For K2Te (antifluorite), the aim is a volume per atom of 44.286 Å³, within 0.090 Å³. The question is what biaxial strain in the (001) plane gets there, and SevenNet-l3i5+D3(BJ) calculations in SevenNet 0.13.0 answer it. Not every setting is open to calculation. Runs can be carried out at -2, -1, 0, +1 and +2 % only.

To begin with, a calculation at 0 % yields 43.626 Å³. It is well established that stretching a crystal usually gives it more volume. Given that the current value is too low, +1 % is the natural next choice, and it yields 44.072 Å³. That was a move in the right direction, only too short. A run further on, at +2 %, yields 44.536 Å³. Here the search comes up empty. Results for the neighbouring settings +1 % and +2 % enclose the target of 44.286 Å³, but both miss the tolerance. Closest is +1 %, at 44.072 Å³, and a straight line between the two results meets the target near +1.5 %.